This section shows how the strain along [001] under uniaxial stress needed for a uniaxial stress of 0.19 GPa in Ba2NbBiO6 (Pmm2) can be found by calculation. We accept a deviation of 0.03 GPa and use PBEsol in VASP. The available settings are limited to -2, -1, +1 and +2 %, and the answer must be sought among these.

We begin at -1 % and obtain -0.14 GPa. Our result is too low, and we use what is known to decide the next step. As more stretching needs more tensile stress, the appropriate setting is +1 %. With it we obtain 0.18 GPa. This is within the tolerance of the target, so the search ends here after two runs.